Target volume per atom for Al4Se3S (P3m1) and the biaxial strain in the (0001) plane that yields it

The volume per atom of Al4Se3S (P3m1) depends on the biaxial strain in the (0001) plane. Which biaxial strain in the (0001) plane gives 24.1 Å³, within 0.1 Å³? PBE+D3(BJ) calculations in GPAW 26.7.0 are used to find out. Runs are available only at -3, -1.5, 0, +1.5 and +3 %.

Starting at 0 % gives 23.7 Å³.

Current value: too low. It is known that stretching a crystal usually gives it more volume. That points to +3 %, which gives 24.7 Å³.

A straight line through the two latest runs meets the target at about +1.2 %. At +1.5 %, the nearest setting, the run gives 24.2 Å³.

This is within the tolerance. The search ends.